Calculations with rigid-ion Morse in LAMMPS determine the biaxial strain in the (001) plane that brings the density of SnO2 (rutile) to 6.96 g/cm³ within 0.03 g/cm³. Calculations can be run at -3, -1.5, 0, +1.5 and +3 % and at no other settings.

The first run, at +3 %, gives 6.68 g/cm³. The result is too low, and stretching a crystal usually lowers its density. The search therefore continues with 0 %, giving 6.97 g/cm³. The search is complete after two runs, as this result lies within tolerance.